The work function of TiMoN2 (P-3m1) should come to 4.282 eV, within 0.010 eV. The thickness of a film with (10-10) faces that achieves this is sought with PBEsol in VASP. At 4.9, 7.4, 9.8 and 12.3 Å a run is possible, and at no other setting.

A first calculation at 12.3 Å returns 3.917 eV.

Already at an end of the range, the first run gave a value that is too low. That leaves settings on one side only. Next is 9.8 Å, which gives 4.280 eV.

Here the search ends, since the result is within the tolerance.